The mean nearest-neighbour distance of NiRuSi2 (P4/mmm) is to be brought to 2.467 Å, within 0.001 Å. The required pressure is found by runs with PBE, done in VASP. The runs are limited to 0, 1.5, 3 and 6 GPa.

At 0 GPa, a first value of 2.479 Å is obtained. The present value is too high. The side to search is set by a known relation: pressure usually brings the atoms closer together. Accordingly 1.5 GPa is used. It yields 2.473 Å.

A straight line through the last two runs reaches the target at about 3.0 GPa. The nearest available setting is 3 GPa. It gives 2.467 Å. The tolerance is met, so no further runs are needed.